## Searching over biaxial strain in the (001) plane for a target density in Fe13Co3 (P4/mmm)

The aim here is to find the biaxial strain in the (001) plane that gives Fe13Co3 (P4/mmm) a density of 7.95 g/cm³, within 0.01 g/cm³. I ran the calculations with SevenNet-0 in SevenNet 0.13.0. The settings are limited to -3, -1.5, 0, +1.5 and +3 %, so any run has to use one of them.

I started at 0 %, which gave 8.02 g/cm³. At this point the result was too high. It is known that stretching a crystal usually lowers its density, and that told me which side to search on. The next setting was +3 %, with a result of 7.95 g/cm³. Since this lies within the tolerance, no further runs were needed. The search took two runs in total.